Which of 14 crystals that contain arsenic has an effective hole mass of 0.576 mₑ, within 0.030 mₑ? I calculate the effective hole mass candidate by candidate with LDA in SIESTA.

For each candidate the minimum direct gap is available from earlier calculations and is listed here.

| candidate | structure | minimum direct gap (eV) |
|---|---|---|
| AlGaSbAs | P3m1 | 0.35 |
| AlB7As8 | Imm2 | 0.69 |
| Al2In3As3P2 | R3m | 0.67 |
| SrCaAsI | Pmm2 | 1.06 |
| Al2In4As3P3 | Cm | 0.80 |
| Al3Ga2AsP4 | R3m | 1.61 |
| Ga4As3P | Cm | 0.79 |
| Al2CuAsTe2 | I-4m2 | 0.92 |
| Ga2BSbAs2 | P3m1 | 0.86 |
| Li3As | P6/mmm | 1.20 |
| Mg3AsP | Pmm2 | 1.19 |
| TaAsO4 | Cmmm | 1.06 |
| CaZn2As2 | P-3m1 | 0.55 |
| Al3SbAsP | P3m1 | 0.72 |

In earlier results for crystals that contain arsenic, the ones with a larger minimum direct gap have mostly shown a larger effective hole mass. This guides which candidate I try next. For the first candidate, Al2In3As3P2, the result is 0.157 mₑ. Too low. The next candidate has a larger minimum direct gap: Al2CuAsTe2 (0.92 eV). The result is 0.251 mₑ. The last value is too low. I continue with Mg3AsP, whose minimum direct gap of 1.19 eV is larger, and get 0.559 mₑ. This is the crystal sought. The search is complete.